This search goes through 10 crystals of space group P4/nmm until one reaches a transverse speed of sound of 3.48 km/s within 0.05 km/s. Calculations use PBEsol in the unnamed plane-wave code, one candidate at a time.

The volume per atom of each candidate is known from earlier calculations:

| candidate | volume per atom (Å³) |
|---|---|
| ThCu2Ge2 | 17.1 |
| TaVN | 11.4 |
| HfSiS | 16.2 |
| NaMgSb | 27.0 |
| HfNbN | 13.8 |
| NaMgBi | 28.5 |
| RuSiGe | 15.0 |
| MnInGe | 16.8 |
| NaMgAs | 22.7 |
| NaMgP | 21.1 |

Earlier results for crystals of space group P4/nmm show that those with a larger volume per atom mostly have a lower transverse speed of sound. This guides the choice of the next candidate. The search begins with NaMgAs, whose transverse speed of sound is 2.65 km/s. Too low. The next candidate, HfSiS, has a smaller volume per atom of 16.2 Å³ and gives 3.49 km/s. This crystal meets the target of 3.48 km/s within tolerance, so the search stops.